MACE-MPA-0 calculations in MACE 0.3.16 are used to identify, among 16 crystals that contain germanium, a crystal whose mean nearest-neighbour distance equals 2.555 Å within 0.030 Å. One candidate is calculated at a time. The following table gives the mean atomic mass of each candidate, which is known in advance.

```json
[
  {"candidate": "Si5GeC4 (R3m)", "mean atomic mass (u)": 26},
  {"candidate": "Ta12Ga3Ge (Fm-3)", "mean atomic mass (u)": 153},
  {"candidate": "SiGeSn2O8 (C2/m)", "mean atomic mass (u)": 39},
  {"candidate": "HfNiGe (P4/nmm)", "mean atomic mass (u)": 103},
  {"candidate": "VMoSiGe3 (Cm)", "mean atomic mass (u)": 65},
  {"candidate": "GeBi2Te2S2 (Imm2)", "mean atomic mass (u)": 116},
  {"candidate": "SiGe3Sn4 (Pm)", "mean atomic mass (u)": 90},
  {"candidate": "W3Si4Ge2 (Fmm2)", "mean atomic mass (u)": 90},
  {"candidate": "ZnGeO3 (R3c)", "mean atomic mass (u)": 37},
  {"candidate": "VIrRuGe (P4mm)", "mean atomic mass (u)": 104},
  {"candidate": "Li4Ti2SiGeO10 (P-4m2)", "mean atomic mass (u)": 21},
  {"candidate": "Y2SiGeO7 (Pm)", "mean atomic mass (u)": 36},
  {"candidate": "TaInGe2O6 (Fm-3m)", "mean atomic mass (u)": 54},
  {"candidate": "ZnGeBi2O6 (R3)", "mean atomic mass (u)": 65},
  {"candidate": "Ta4GeC3 (P-43m)", "mean atomic mass (u)": 104},
  {"candidate": "SiGeO4 (P-3m1)", "mean atomic mass (u)": 27}
]
```

The choice of candidates is guided by earlier results for crystals that contain germanium, in which those with a higher mean atomic mass mostly show a larger mean nearest-neighbour distance. The first candidate, ZnGeBi2O6, yields a mean nearest-neighbour distance of 2.027 Å. A higher mean atomic mass is sought next because the value is too low, and GeBi2Te2S2, with a mean atomic mass of 116 u, gives 2.692 Å. A lower mean atomic mass is sought next because the value is too high, and HfNiGe, with a mean atomic mass of 103 u, gives 2.567 Å. This crystal is therefore the one sought, and the search was ended after three runs.